Selecting a crystal from crystals that contain manganese by its degree of spin polarisation near the Fermi level

This search looks among 11 crystals that contain manganese for one whose degree of spin polarisation near the Fermi level is 26.14 % within 2.00 %, calculating candidates one by one with PBE in VASP. The calculations start from structures that had already been relaxed with LDA.

For each candidate, the mean atomic mass is already available, as shown in the following table.

| candidate | structure | mean atomic mass (u) |
|---|---|---|
| MnPdGe | P-62m | 78 |
| Mn2CoPd | Pmmm | 69 |
| Mn2CoRu | Pmmm | 67 |
| Mn2FeCoB4 | Pm | 33 |
| Mn2SeO | I-4m2 | 51 |
| Mn2FePt3 | Cmmm | 125 |
| TaMnGe4 | C2/m | 88 |
| La2MnRuO6 | Fm-3m | 53 |
| La2Mn3AuSi4 | P-4m2 | 75 |
| MnS | rock salt | 43 |
| Mn2FePd3 | Cmmm | 81 |

Earlier results for crystals that contain manganese show that those with a higher mean atomic mass mostly have a lower degree of spin polarisation near the Fermi level, and this guided the choice of candidates.

We begin with TaMnGe4, which gives 5.92 %.

To raise the result, we choose a crystal with a lower mean atomic mass, Mn2SeO at 51 u, which gives 54.55 %.

A straight line through the last two results puts the target at a mean atomic mass of about 73 u. Of the remaining candidates, La2Mn3AuSi4 comes closest (75 u), and it gives 20.31 %.

From the last two results, a linear estimate suggests a mean atomic mass of about 71 u. Among the remaining crystals, Mn2CoPd (69 u) lies nearest and gives 4.27 %.

The result for Mn2CoPd moved away from the target, against the rule of thumb, so the mean atomic mass is not all that counts. The search continues. Since the result lies below the target, we turn to a crystal with a lower mean atomic mass, namely La2MnRuO6 (53 u), which yields 27.33 %.

Since this result lies within the tolerance, the crystal is the one sought, and no further candidates were needed.